# Finding a crystal among crystals of three elements that has the wanted transverse speed of sound

This entry follows a search through 12 crystals of three elements for a transverse speed of sound of 4.2 km/s, within 0.1 km/s. Each candidate is calculated in turn with r2SCAN, using the unnamed code.

The table below lists the mean nearest-neighbour distance of each candidate, as found in earlier calculations.

```
candidate         structure  mean nearest-neighbour distance (Å)
LiAlO2             P4_12_12                               1.8010
TiMoGe2                P4mm                               2.6686
TiNiSi         half-Heusler                               2.3994
SrHfO3     cubic perovskite                               2.2296
InAlN2                P-4m2                               1.9753
Li8SnO6              P6_3cm                               1.9417
NiPt3Si4                 Pm                               2.3698
NbW4Mo                 C2/m                               2.7473
GeSnO4                 Cmmm                               1.9209
ZrHfN2               P4/mmm                               2.2767
Ta2VN3                P-62m                               1.9992
CdHg2Te3               P3m1                               2.8427
```

Earlier results for crystals of three elements show that those with a larger mean nearest-neighbour distance mostly have a lower transverse speed of sound. This helps decide which candidate to try next.

First up is SrHfO3. Its transverse speed of sound comes out at 3.8 km/s. The result is below the target, so the next candidate should have a smaller mean nearest-neighbour distance. InAlN2, with 1.9753 Å, comes out at 3.9 km/s. Too low. We move to a smaller mean nearest-neighbour distance and try LiAlO2 (1.8010 Å), which gives 4.6 km/s. From the last two results, a straight line suggests a mean nearest-neighbour distance of roughly 1.9006 Å. We try GeSnO4 (1.9209 Å), the nearest remaining, and get 4.2 km/s. That fits, so the search stops with this crystal.